We search 14 films with (11-20) faces for an ionisation energy of 4.940 eV, within 0.070 eV. Candidates are calculated one by one with PBEsol in GPAW 26.7.0. The structures were relaxed beforehand with PBE.

We already know the band gaps from earlier calculations. They are:

| candidate | crystal structure | film | band gap (eV) |
|---|---|---|---|
| GaInAs2(11-20) | P3m1 | 8.4 Å | 1.11 |
| ScGaN2(11-20) | P3m1 | 6.8 Å | 1.96 |
| HgZnTe2(11-20) | P3m1 | 9.0 Å | 1.21 |
| CdTe(11-20) | wurtzite | 4.7 Å | 2.20 |
| Ga2SbAs(11-20) | P3m1 | 10.6 Å | 0.71 |
| GaInSbAs(11-20) | P3m1 | 6.6 Å | 0.75 |
| SiC(11-20) | wurtzite | 4.6 Å, H-capped | 3.53 |
| Hg(11-20) | P6/mmm | 5.6 Å | 0.57 |
| Be2Cd2TeS3(11-20) | P3m1 | 3.9 Å | 2.87 |
| ZnS(11-20) | wurtzite | 5.8 Å | 2.67 |
| MgZnO2(11-20) | P3m1 | 6.6 Å | 2.15 |
| Al3SbAs2(11-20) | P3m1 | 8.3 Å | 0.89 |
| TiSiC2(11-20) | P6_3mc | 8.1 Å | 0.57 |
| LiNbS3(11-20) | R3c | 12.6 Å | 0.91 |

Among films with (11-20) faces, those with a larger band gap mostly have a higher ionisation energy, according to earlier results. The search follows this.

Al3SbAs2(11-20) is tried first. Its ionisation energy is 5.143 eV.

This lies above the target. We move to a smaller band gap and pick Hg(11-20) (0.57 eV). It gives 4.326 eV.

The last two results, joined by a straight line, point to a band gap of about 0.81 eV. Nearest among the remaining crystals is GaInSbAs(11-20), with 0.75 eV. Its result is 4.975 eV.

That matches the target of 4.940 eV. The search ends here.